### Looking through crystals of space group F-43m that contain oxygen for a given elastic constant C44

We have 13 crystals of space group F-43m that contain oxygen and want one whose elastic constant C44 is 107 GPa, give or take 3 GPa. We calculate the elastic constant C44 for one candidate after another with rigid-ion Morse in LAMMPS.

The table below collects the mean nearest-neighbour distance of each candidate, as earlier calculations give it.

| candidate | mean nearest-neighbour distance (Å) |
|---|---|
| MgSc4ZnO8 | 2.0569 |
| Mg4SiGeO8 | 1.7984 |
| Mg4SiSnO8 | 1.8504 |
| Mg4ZrSnO8 | 2.0014 |
| TiSiO4 | 1.6393 |
| ZnCr4CoO8 | 1.9781 |
| BaSrZrGeO6 | 2.1210 |
| ZrSiO4 | 1.6780 |
| SnSiO4 | 1.6621 |
| SiGeO4 | 1.6274 |
| BaSrTiSnO6 | 2.1570 |
| MgCr4NiO8 | 1.9833 |
| MgZnAl4O8 | 1.9146 |

If we look at earlier results for crystals of space group F-43m that contain oxygen, a larger mean nearest-neighbour distance mostly comes with a higher elastic constant C44. We choose the next candidate with that in mind.

We start with ZrSiO4, and its elastic constant C44 comes out at 29 GPa. That is too low, so we pick a crystal with a larger mean nearest-neighbour distance: BaSrTiSnO6, at 2.1570 Å, which gives 109 GPa. That matches what we want, so this crystal is our answer.